The question is which of 11 crystals that contain lead has a band gap of 2.04 eV, within 0.09 eV. I calculate the band gap with MS2 in GPAW, one candidate at a time. The geometries come from an earlier relaxation with PBE.

The mean atomic mass is already known for every candidate and is listed below.

```
candidate	mean atomic mass (u)
Ba3PbO (Pm-3m)	127.0
RbPbIBr2 (P4/mmm)	115.9
PbS (rock salt)	119.6
SnPb3Te2S2 (P4/mmm)	132.5
Mo6PbS8 (R-3)	69.3
SnPb3S4 (P4/mmm)	108.6
ZrTiPb2O6 (I4mm)	64.9
PbSbAsO6 (P312)	55.5
ZrTi2Pb3O9 (P4mm)	63.5
SiGe2Pb3 (P3m1)	132.5
PbTiO3 (P4mm)	60.6
```

Earlier results for crystals that contain lead show that those with a higher mean atomic mass mostly have a smaller band gap. This relation guides the choice among the candidates.

The first calculation, for RbPbIBr2, gives a band gap of 1.51 eV. Since the result is below the target, I picked a crystal with a lower mean atomic mass: SnPb3S4, at 108.6 u. It gives 0.00 eV. The rule of thumb fails for SnPb3S4, whose result is further from the target. I note that mean atomic mass is not decisive and go on. Since the result is below the target, I picked a crystal with a lower mean atomic mass: PbSbAsO6, at 55.5 u. It gives 2.12 eV. The result meets the target value 2.04 eV, so this is the crystal I was looking for.